Search among crystals that contain vanadium for a specified Debye temperature

This entry records the search for a crystal, among 8 crystals that contain vanadium, with a Debye temperature of 421.83 K, within 20.00 K. The Debye temperature is calculated with r2SCAN in the unnamed plane-wave code, one candidate at a time. The mean nearest-neighbour distance of each candidate is known from earlier calculations and is listed below.

```
candidate           mean nearest-neighbour distance (Å)
Ti2VC2N (I4mm)                                     2.10
Li2NbVO6 (R-3)                                     1.91
V6SiSn (Pm-3)                                      2.36
VW3N4 (P-6m2)                                      2.15
V2Mo (cubic Laves)                                 2.61
VCu2 (Immm)                                        2.45
VWN2 (Imm2)                                        2.11
VW2MoC4 (Pmm2)                                     2.17
```

For crystals that contain vanadium, previous results show a tendency for the Debye temperature to be lower where the mean nearest-neighbour distance is larger. This is used to guide the search.

VWN2 is taken as the starting candidate, and its Debye temperature is found to be 721.08 K.

With the value too high, VCu2 is chosen next for its larger mean nearest-neighbour distance of 2.45 Å. The calculation returns 367.03 K.

A linear estimate from the two most recent results places the target near a mean nearest-neighbour distance of 2.40 Å. The closest remaining candidate is V6SiSn (2.36 Å), which yields 386.85 K.

From the last two results, a linear estimate suggests a mean nearest-neighbour distance of about 2.20 Å. The nearest candidate still available is VW2MoC4, with a mean nearest-neighbour distance of 2.17 Å. It returns 678.58 K.

The search ends here without a match. Judging by the results obtained so far and by the rule that guided the search, the crystal sought should have a mean nearest-neighbour distance between 2.17 Å and 2.36 Å, yet none of the candidates not yet computed falls within that interval. The closest value found was that of V6SiSn, at 386.85 K.